Which of 17 films that contain scandium has a band gap of 1.234 eV, within 0.060 eV? The band gap is calculated for one candidate at a time with PBEsol in Quantum ESPRESSO 7.5. Earlier calculations give the following values of mean nearest-neighbour distance for the candidates.

| candidate | crystal structure | film | mean nearest-neighbour distance (Å) |
|---|---|---|---|
| ScBS3(100) | I-4m2 | 3.4 Å | 2.01 |
| ScNb2N3(11-20) | – | 9 Å, Sc at the surface | 2.14 |
| ScAlGaN3(110) | I4mm | 6.5 Å | 2.03 |
| Sc2CO(11-20) | P-6m2 | 3.8 Å | 2.09 |
| ScVAl2(110) | Pmmm | 9.1 Å | 2.62 |
| Sc2GeTe2Se2(100) | Imm2 | 14.0 Å | 2.66 |
| Sc3AlN4(010) | C2/m | 4.6 Å | 2.01 |
| Sc2In(10-10) | P6_3/mmc | 13.0 Å | 2.93 |
| Sc5ZrAl3(10-10) | – | 13 Å, Zr at the surface | 2.84 |
| ScSe(001) | rock salt | 16.2 Å | 2.68 |
| YScN2(010) | C2/m | 6.6 Å | 2.12 |
| MgScPtSi(10-10) | P6_3mc | 7.5 Å | 2.57 |
| Sc3In2N5(100) | C2/m | 9.3 Å | 2.09 |
| Sc2InN3(100) | C2/m | 6.8 Å | 2.23 |
| Sc2BiBrO4(101) | P4/mmm | 10.8 Å | 2.12 |
| ScVSi2Ge2(010) | Amm2 | 7.3 Å | 2.52 |
| ScAlN2(001) | I4_1/amd | 8.4 Å | 2.05 |

Among films that contain scandium, a larger mean nearest-neighbour distance has mostly gone with a smaller band gap in earlier results, and the search uses this as a guide.

Starting with ScAlGaN3(110), the calculation gives 1.507 eV. For ScNb2N3(11-20), chosen for its larger mean nearest-neighbour distance of 2.14 Å after a result that was too high, the calculation gives 0.000 eV. Linear estimate from the last two results: a mean nearest-neighbour distance of about 2.05 Å. Nearest among those left is ScAlN2(001) with 2.05 Å. Its result is 1.250 eV. That is close enough to 1.234 eV, so the search stops after three runs.